The following runs, performed with PBEsol in Quantum ESPRESSO, seek the share of P replaced by N that brings the maximum zone-centre vibration frequency of AlP (zinc blende) to 568 cm⁻¹, with a tolerance of 10 cm⁻¹. Calculations are available only at the following settings: 0, 25, 50, 75 and 100 %.

The initial setting is 50 %, and the corresponding result is 532 cm⁻¹. The value is too low, and one run alone does not indicate how the setting should change. A second calculation at 75 % yields 566 cm⁻¹. This value meets the target of 568 cm⁻¹ within the tolerance, which concludes the search.